Strain along [1-100] under uniaxial stress and the mean nearest-neighbour distance of LiAg2 (P-62m)

For LiAg2 (P-62m), the strain along [1-100] under uniaxial stress is varied until the mean nearest-neighbour distance lies within 0.0020 Å of 2.7352 Å. The mean nearest-neighbour distance at each setting is calculated with RPBE in SIESTA 5.4.2. Runs are available only at -3.6, -2.4, -1.2 and 0 %.

We begin at -3.6 % and obtain 2.7044 Å. The result so far is too low. Since stretching a crystal usually moves its atoms apart, the next run uses -2.4 %, which gives 2.7224 Å. A straight line through the last two runs reaches the target at about -1.5 %. The nearest available setting, -1.2 %, gives 2.7357 Å. The result matches the target of 2.7352 Å within the tolerance, so the search stops after three runs.